At which biaxial strain in the (001) plane does the mean nearest-neighbour distance of NbP (I4_1md) come to 2.5392 Å, within 0.0008 Å? I used PET-MAD-S 1.6+D3(BJ) calculations in UPET to find out. The answer has to come from runs at 0, +1, +2 and +3 %, as I cannot run at any other setting.

A first calculation at 0 % gives 2.5267 Å.

So far the value is too low. Since stretching a crystal usually moves its atoms apart, I moved to +2 %, which gives 2.5366 Å.

That was the right direction, but not far enough. The next run, at +3 %, gives 2.5407 Å.

Neither +2 % nor +3 % gives a result within the tolerance, although 2.5392 Å lies between the two, and no setting lies between them. I report +3 % as the closest, at 2.5407 Å. A straight line through both results meets 2.5392 Å at about +2.6 %.